Worked exercise: finding the pressure that gives PbAs2O6 (P-31m) a chosen lattice parameter a

Our target is a lattice parameter a of 4.9128 Å for PbAs2O6 (P-31m), with a tolerance of 0.0040 Å. The quantity to vary is the pressure. Calculations are done with PET-OMat-S in UPET. Only the settings 0, 2.5, 5, 7.5 and 10 GPa are available for the calculations.

The first run is at 0 GPa. It gives 4.9746 Å. We have a value that is too high. It is known that pressure usually shortens the lattice parameters. That points the search toward 2.5 GPa. With 2.5 GPa we obtain 4.9515 Å.

We draw a straight line through the last two results. It meets the target near 6.7 GPa. We run at 7.5 GPa, the closest setting, and get 4.9132 Å. The tolerance is met. The search took three runs.